Here we want to know what pressure brings the lattice parameter c of YScAlN3 (Amm2) to 13.35 Å, within a tolerance of 0.02 Å. Each step is a calculation with PBEsol using GPAW. You cannot pick any value you like here. Runs are possible at 0, 4, 8 and 12 GPa, and at no other settings.

To begin, a run at 8 GPa yields 13.46 Å.

So far the value is too high. Since pressure usually shortens the lattice parameters, the next setting should lie on the side this points to, so we try 12 GPa. It gives 13.35 Å.

This result is close enough to the target of 13.35 Å, and the search stops here after two runs.